Here we search for the pressure that brings the lattice parameter c of Sr2HfTiO6 (P4/mmm) to 3.994 Å, to within 0.007 Å. Each trial is a calculation with PBE in Quantum ESPRESSO. Only 0, 5, 10, 15 and 20 GPa are available as settings for the runs, and any answer must be chosen from among them.

A first run at 0 GPa gives us 4.069 Å.

Because the current value is too high, we need to push it the other way. Here a basic physical fact helps: pressure usually shortens the lattice parameters. Following it, we choose 5 GPa and obtain 4.030 Å.

The last two runs define a straight line that crosses the target at around 9.6 GPa. At 10 GPa, the closest setting to that, the result is 3.995 Å.

That result is close enough to the target, 3.994 Å, and the search ends after three runs.